The minimum direct gap of BaF2 (fluorite) should come to 9.35 eV, within 0.03 eV. The pressure that achieves this is sought with HSE06@PBE in GPAW. Before these calculations, all structures had been relaxed with PBEsol. Runs are possible only at 0, 4, 8 and 12 GPa.

The first run, at 0 GPa, gives 9.08 eV.

Run one took an extreme setting and fell short. Settings on one side are all that is left. Trying 8 GPa gives 9.59 eV.

A straight line through the last two runs reaches the target near 4.2 GPa. The nearest available setting is 4 GPa, which gives 9.37 eV.

That is within the tolerance of the target, so the search ends.